Question: at which pressure does the band gap of BaSn2PbO6 (P4/mmm) reach 1.98 eV, within 0.06 eV? Calculations with PBEsol in VASP 6.6.1 are used to answer it. Runs are available only at 0, 5, 10 and 15 GPa.

At 0 GPa, the starting point, the result is 1.07 eV.

Too low at the extreme setting means every candidate left lies on one side of it. The next run uses 10 GPa and returns 1.78 eV.

On a linear estimate the target lies at about 12.8 GPa. Running at the nearest available setting, 15 GPa, yields 2.10 eV.

For the neighbouring settings 10 GPa and 15 GPa, the results sit on either side of 1.98 eV, but neither lies within tolerance. The search closes here without a match. Nearest is 15 GPa at 2.10 eV, and linear interpolation suggests about 13.1 GPa.